### Finding the share of Zr replaced by Hf that gives ZrO2 (P2_1/c) the wanted density

The question is at which share of Zr replaced by Hf the density of ZrO2 (P2_1/c) reaches 7.892 g/cm³, within 0.200 g/cm³. We answer it with MACE-MPA-0+D3(BJ) calculations in MACE. The set of possible runs is limited to 0, 25, 50, 75 and 100 %.

At 25 %, the first calculation comes out at 6.713 g/cm³.

The result is too low. To find out which direction helps, we make a second run at 50 %, which comes out at 7.810 g/cm³.

This is close enough to the target of 7.892 g/cm³, and we can stop.